Using the unnamed code with r2SCAN, runs at several values of the biaxial strain in the (10-10) plane are made until the density of Ti2AlC (P6_3/mmc) is within 0.01 g/cm³ of 3.75 g/cm³. Runs are available only at the following settings: 0, +1.5, +3 and +4.5 %.

At 0 %, the starting point, the result is 4.04 g/cm³. So far the result is too high. It is known that stretching a crystal usually lowers its density, which points the search toward +1.5 %. That run gives 3.94 g/cm³.

A linear estimate from the last two runs points to about +4.3 %. The run is made at +4.5 %, the nearest available setting, and yields 3.75 g/cm³. This result is close enough to the target of 3.75 g/cm³, and the search stops after three runs.

The table below lists all of these runs in the order in which they were made.

```
strain (%)  density (g/cm³)
0                      4.04
1.5                    3.94
4.5                    3.75
```